Searching crystals that contain magnesium for a target elastic constant C13

For 13 crystals that contain magnesium, PBEsol+D3(BJ) calculations in SIESTA determine the elastic constant C13 one crystal at a time until one matches 56.13 GPa within 1.00 GPa.

From earlier calculations, the mean nearest-neighbour distance of every candidate is known:

| candidate | structure | mean nearest-neighbour distance (Å) |
|---|---|---|
| MgZnSe2 | P6_3mc | 2.47 |
| MgGeN2 | P3m1 | 1.88 |
| MgCdS2 | P-4m2 | 2.46 |
| MgCdSe2 | P-4m2 | 2.58 |
| MgZnSe2 | P3m1 | 2.48 |
| Ca2MgO3 | P-3m1 | 2.26 |
| Mg4CdSe3S2 | I-4m2 | 2.51 |
| MgHg3Se2S2 | R3m | 2.55 |
| MgCdTe2 | P-4m2 | 2.77 |
| MgCd3Se2S2 | R3m | 2.53 |
| MgCd4Se5 | I-4m2 | 2.61 |
| Mg4CdTeS4 | R3m | 2.49 |
| MgGeN2 | R3m | 1.88 |

The search draws on a trend from earlier results: crystals that contain magnesium with a larger mean nearest-neighbour distance mostly have a lower elastic constant C13.

We start with MgCd4Se5, whose elastic constant C13 comes out as 50.23 GPa. Too low, so we choose MgZnSe2 (P6_3mc), whose mean nearest-neighbour distance is smaller at 2.47 Å. Its result is 40.39 GPa. With MgZnSe2 (P6_3mc), the value moves away from the target, which shows that the mean nearest-neighbour distance is not the only factor at work. Since the value is too low, we move to a smaller mean nearest-neighbour distance and calculate Ca2MgO3 (2.26 Å), which yields 71.58 GPa. A linear estimate through the last two results gives a mean nearest-neighbour distance of about 2.36 Å for the target. MgCdS2, at 2.46 Å, comes closest among those left and yields 56.39 GPa. That matches the target of 56.13 GPa within the tolerance, and the search ends after four runs.